Using PBEsol in Quantum ESPRESSO, we calculate the formation energy of MgZnO2 (Pm) at several settings of the share of Zn replaced by Cd, looking for the one that gives -1.79 eV/atom within 0.01 eV/atom. Runs are available at 0, 33.3, 66.7 and 100 % and at no other settings.

A first calculation at 33.3 % yields -1.96 eV/atom. This falls short of the target. To find out which way to move, we make a second run at 0 %, which gives -2.06 eV/atom. Drawing a straight line through the last two results, we expect the target near 90 %. We run at 100 %, the closest setting we can use, and get -1.79 eV/atom. This result is close enough to the target, so the search stops after three runs.